Among 16 films that contain tin, a crystal with a work function of 4.19 eV within 0.03 eV is sought. The work function is obtained for one candidate after another from PBEsol calculations in GPAW. Earlier calculations provide the mean nearest-neighbour distance for each candidate. These values are given in the following table.

```
candidate         crystal structure                     film  mean nearest-neighbour distance (Å)
Ge3Sn4(001)                    C2/m                   12.1 Å                                 2.81
LiSn2As2(11-20)                R-3m                    8.0 Å                                 2.66
CuAuSn2(11-20)                P-3m1                    8.5 Å                                 2.65
Si2Ge2SnC(010)                 Imm2                    5.8 Å                                 2.23
Tl2SnPbTe4(100)                C2/m                   14.8 Å                                 3.02
Nb3Sn(111)               Cu3Au type                    7.2 Å                                 2.86
SnPb2Se3(11-20)               P-3m1                    6.4 Å                                 2.88
Si2GeSnC2(100)                 Imm2                    7.8 Å                                 2.01
Si3Ge3SnC(010)                   Cm                    5.8 Å                                 2.18
RhSn(001)                     P2_13                    7.7 Å                                 2.64
SnSb2(0001)                       –  11 Å, Sn at the surface                                 2.91
TiFe2Sn(110)                Heusler                    6.3 Å                                 2.53
Al2Cu3Sn(11-20)                   –   8 Å, Sn at the surface                                 2.49
Si3GeSnC3(11-20)               P3m1                    8.4 Å                                 1.95
CrSn2(0001)                       –   7 Å, Cr at the surface                                 2.82
Li2Sn5(100)                  P4/mbm                   15.3 Å                                 2.97
```

Among films that contain tin, a larger mean nearest-neighbour distance has in earlier results mostly gone with a smaller work function. The choice of candidates is guided accordingly.

The initial candidate is Si2GeSnC2(100), which gives 4.61 eV.

Since the result exceeds the target, the next candidate should have a larger mean nearest-neighbour distance. This is Al2Cu3Sn(11-20) (2.49 Å), which gives 4.50 eV.

With the result too high, a candidate with a larger mean nearest-neighbour distance is selected, namely Nb3Sn(111) at 2.86 Å. It yields 4.65 eV.

The result for Nb3Sn(111) moved away from the target, contrary to the rule of thumb. This indicates that the mean nearest-neighbour distance is not the sole factor. The search continues. To lower the result, the next crystal has a larger mean nearest-neighbour distance: Tl2SnPbTe4(100), at 3.02 Å. Its calculation gives 4.18 eV.

The search is therefore complete, with this crystal as the result after four runs.